**A target minimum direct gap among crystals that contain fluorine**

The aim is a crystal with a minimum direct gap of 3.8 eV, within 0.2 eV, chosen from 14 crystals that contain fluorine. Candidates are calculated one by one with PBEsol in VASP 6.6.1.

For each candidate the formation energy is already available from earlier calculations. I list them here.

\begin{tabular}{lrr}
\hline
candidate & structure & formation energy (eV/atom) \\
\hline
K2ClF & P4/mmm & -2.25 \\
LiAlF4 & P-43m & -3.26 \\
ZnAgF3 & cubic perovskite & -1.67 \\
VTlF8 & Amm2 & -2.31 \\
Li3AgF4 & R-3m & -2.45 \\
NaMgF3 & Cmcm & -3.23 \\
CaCdF4 & R-3m & -3.07 \\
ScNbF8 & Amm2 & -3.37 \\
Ge2OF2 & P4\_2/nmc & -1.67 \\
CaPbF6 & Fm-3m & -2.69 \\
CsKSiF6 & F-43m & -3.19 \\
KBrF6 & R-3 & -1.60 \\
Na2Li3F5 & I4/mmm & -2.82 \\
K2NiF6 & Fm-3m & -2.23 \\
\hline
\end{tabular}

I rely on a pattern seen earlier for crystals that contain fluorine: those with a higher formation energy mostly show a smaller minimum direct gap.

For CsKSiF6, the first candidate, I find 7.1 eV.

Since the value lies above the target, I choose a crystal with a higher formation energy. This is K2NiF6 (-2.23 eV/atom), which gives 1.7 eV.

From a linear estimate based on the last two results, the target should lie near a formation energy of -2.60 eV/atom. The closest remaining candidate is CaPbF6 (-2.69 eV/atom). It gives 3.6 eV.

That meets the target 3.8 eV within the tolerance, so the search ends with this crystal.